One candidate at a time, PBE calculations in CP2K give the volume per atom of 11 crystals with the zinc-blende structure until one reaches 49.5 Å³, within 0.8 Å³. Already at hand is the mean atomic mass of every candidate:

```
candidate,mean atomic mass (u)
TiC,29.94
GeSe,75.80
FeN,34.93
PbTe,167.40
TiGe,60.25
ScN,29.48
YP,59.94
PtGe,133.86
MgSe,51.64
HgSe,139.78
HgS,116.33
```

For crystals with the zinc-blende structure, a higher mean atomic mass has mostly come with a larger volume per atom in earlier results, and the choice uses this.

The first candidate is FeN. Its volume per atom comes out as 9.5 Å³. Too low. A crystal with a higher mean atomic mass comes next: PbTe, at 167.40 u. It gives 49.6 Å³. The search ends here, after two runs. This crystal is the one sought.